The question considered here is which pressure gives GaSbTe2Se (R3m) a lattice parameter a of 4.0099 Å, to within 0.0040 Å. It is answered with r2SCAN+D3(BJ) calculations carried out in VASP. The set of settings at which calculations were possible is limited to 0, 1, 2 and 4 GPa.

The search begins at 0 GPa, where the value obtained is 4.0576 Å.

The search has so far produced a value that is too high. As pressure usually shortens the lattice parameters, the next run is made at 1 GPa, which returns 4.0336 Å.

Drawing a straight line through the two most recent results suggests about 2.0 GPa. The run is therefore made at 2 GPa, the nearest available setting, and yields 4.0116 Å.

This value meets the target of 4.0099 Å within the tolerance, so no further runs are required.